The question is at which biaxial strain in its plane the maximum zone-centre phonon frequency without LO shift of BN (single layer) reaches 1235.3 cm⁻¹, to within 10.0 cm⁻¹. We answer it by calculation with non-SCC DFTB+LJ in DFTB+. It is worth stating the constraint explicitly: the only settings available for runs are 0, +1, +2 and +3 %.

The first calculation is done at 0 %. It gives 1431.3 cm⁻¹. With the first run at one end of the range and its value too high, there is only one direction left to search. +2 % comes next and yields 1240.6 cm⁻¹. With this the target of 1235.3 cm⁻¹ is reached within the tolerance, and the search ends after two runs.